**Al2CuRu (Amm2): mean nearest-neighbour distance against biaxial strain in the (001) plane**

At which biaxial strain in the (001) plane does the mean nearest-neighbour distance of Al2CuRu (Amm2) reach 2.556 Å, within 0.001 Å? Calculations with PET-OMat-S in UPET 0.3.1 answer this. The runs are limited to -3, -2, -1 and 0 %.

The first run, at 0 %, gives 2.565 Å. The current value is too high. The next setting follows from physics, because stretching a crystal usually moves its atoms apart. We choose -1 %. It yields 2.560 Å.

By a linear estimate, the target lies at about -1.8 %. The next run is at -2 %, the nearest available setting. It yields 2.554 Å. The search ends without a match. Settings -2 % and -1 % are neighbours, and 2.556 Å falls between their results. Neither lies within the tolerance. Closest is -2 %, which gives 2.554 Å. Interpolating between the two results gives about -1.7 %.